This study searches among 13 crystals of space group Pm that contain sulfur for one with a density of states near the Fermi level of 0.375 states/eV per atom, to within 0.010 states/eV per atom, calculating candidates one by one with rev-vdW-DF2 in VASP 6.6.1.

Earlier calculations provide the mean nearest-neighbour distance for every candidate. These values are collected in the following table.

```
candidate   mean nearest-neighbour distance (Å)
TiSnSe3S                                  2.538
VSnSe2S2                                  2.449
Sn2TeSe2S                                 2.722
Hf2TeSe2S                                 2.638
HfTiSe2S2                                 2.500
Cd2Sn2Se3S                                2.814
ReMoS4                                    2.396
TaMoS4                                    2.431
TaSnSeS3                                  2.497
CdSnSeS                                   2.735
ZrTeS2                                    2.535
CuGeSeS                                   2.392
ZrTaSe2S2                                 2.537
```

In earlier results for crystals of space group Pm that contain sulfur, candidates with a larger mean nearest-neighbour distance have mostly had a lower density of states near the Fermi level. This is used here to narrow the choice. For Cd2Sn2Se3S, the first candidate, the result is 0.116 states/eV per atom. The value is below the target. The next candidate therefore has a smaller mean nearest-neighbour distance: TiSnSe3S, at 2.538 Å, gives 0.291 states/eV per atom. Joining the last two results with a straight line points to a mean nearest-neighbour distance of about 2.406 Å. Among those still untried, ReMoS4 (2.396 Å) is nearest, and its result is 0.490 states/eV per atom. A straight line through the last two results puts the target at a mean nearest-neighbour distance of about 2.478 Å. Of the crystals left, TaSnSeS3 comes nearest (2.497 Å), and it gives 0.385 states/eV per atom. This crystal meets the requirement, and the search is complete after four runs.